The question considered here is at which pressure the effective electron mass of RbK2BiCl6 (Fm-3m) reaches 0.56 mₑ, to within 0.01 mₑ. It is answered by calculations with PBEsol in GPAW 26.7.0. Calculations can be performed only at the following settings: 0, 1.5, 3 and 4.5 GPa.

The first run, at 4.5 GPa, gives 0.53 mₑ.

The first run used a setting at one end of the available range, and its result was too low. Only settings on one side therefore remain, and the next run uses 3 GPa, which gives 0.56 mₑ.

This result agrees with the target of 0.56 mₑ within the tolerance, and the search ends after two runs.